Among 10 films that contain niobium, the search looks for a work function of 3.17 eV, within 0.05 eV. Each candidate is calculated in turn with r2SCAN in VASP 6.6.1. Candidates and their mean nearest-neighbour distance, known from earlier calculations:

| candidate | crystal structure | film | mean nearest-neighbour distance (Å) |
|---|---|---|---|
| Ta2NbRu3(110) | P4/mmm | 8.6 Å | 2.62 |
| TaNbSe8(100) | P422 | 17.6 Å | 2.57 |
| NbW2(10-10) | CdI2 type | 15.6 Å | 2.68 |
| TiNbC2(110) | P4/mmm | 8.8 Å | 2.13 |
| Nb2Cr2CN(110) | P4mm | 8.6 Å | 2.04 |
| HfTaNbC3(010) | Imm2 | 6.7 Å | 2.19 |
| NbAl3(100) | I4/mmm | 5.7 Å | 2.70 |
| TaNbAsP(010) | Cm | 5.1 Å | 2.48 |
| Nb3CN2(001) | Immm | 14.1 Å | 2.14 |
| Ta2NbSi6(001) | C222 | 13.1 Å | 2.58 |

Among films that contain niobium, a larger mean nearest-neighbour distance has mostly gone with a larger work function in earlier results, and the choice follows this.

The search starts with NbAl3(100), which gives 4.44 eV.

Above the target. A smaller mean nearest-neighbour distance is tried with HfTaNbC3(010) (2.19 Å), which gives 3.26 eV.

A linear estimate gives a mean nearest-neighbour distance of about 2.15 Å. The closest remaining candidate is Nb3CN2(001), at 2.14 Å, with 3.19 eV.

With this result the search is complete: this crystal meets 3.17 eV.